# Adjustment of biaxial strain in the (001) plane to reach a set density for MgSiO3 (C2/c)

The aim was to find the biaxial strain in the (001) plane at which the density of MgSiO3 (C2/c) reached 2.98 g/cm³, within 0.01 g/cm³. This was determined by calculations with rigid-ion Morse in LAMMPS. The runs were restricted to the following settings: -3, -1.5, 0, +1.5 and +3 %.

A first calculation at 0 % yielded 3.02 g/cm³. The result up to this point was too high. Because stretching a crystal usually lowers its density, the setting was changed to +3 %. This gave 2.88 g/cm³. From the last two runs, a linear estimate placed the target at roughly +0.9 %. The nearest setting available was +1.5 %, which gave 2.95 g/cm³. No setting met the tolerance. The target of 2.98 g/cm³ fell between the results for the neighbouring settings 0 % and +1.5 %, yet both missed it. +1.5 % came closest, at 2.95 g/cm³. Linear interpolation between the two placed the target at about +0.9 %.